This section searches for the pressure at which Cd3Te2Se (P3m1) has a lattice parameter c of 10.677 Å, within 0.020 Å. The runs use LDA in VASP. The data set covers 0, 1.5, 3, 4.5 and 6 GPa and no intermediate settings.

At 0 GPa, the starting run gives 10.883 Å. The value so far is too high. Since pressure usually shortens the lattice parameters, the next run uses 1.5 GPa, which gives 10.780 Å.

The last two runs, joined by a straight line, point to about 3.0 GPa. The nearest setting available is 3 GPa, and it gives 10.688 Å. That is within the tolerance. The setting sought is 3 GPa, with 10.688 Å, found after three runs.